For TiCrSiN (R3m), we look for the biaxial strain in the (0001) plane that brings the mean nearest-neighbour distance to 2.116 Å, allowing a deviation of 0.001 Å, and we do so by running PBEsol calculations in GPAW. We should keep in mind that runs are possible only at -2, -1, 0, +1 and +2 %.

Starting at 0 %, we obtain 2.124 Å.

So far the result is too high. Physics tells us that stretching a crystal usually moves its atoms apart, and following that hint we move to -2 %, where the value comes out at 2.116 Å.

The result therefore lies close enough to the target of 2.116 Å, and we stop after two runs.